The task is to find the shear strain between [100] and [001] at which AlFeCoNi (P4mm) has a mean nearest-neighbour distance of 2.4124 Å, within 0.0020 Å. Calculations with PBEsol in VASP 6.6.1 provide the answer. For this task, you pick your runs from 0, +1.5, +3 and +4.5 % and from nothing else.

The first run, at +3 %, gives 2.4064 Å. This lies too low. To learn which way the value moves, a second run at +1.5 % follows, giving 2.4185 Å. None of the available settings works. The results for +1.5 % and +3 % enclose the target of 2.4124 Å, and both lie outside the tolerance. Of the two, +3 % comes closest with 2.4064 Å. A linear estimate places the target at about +2.3 %.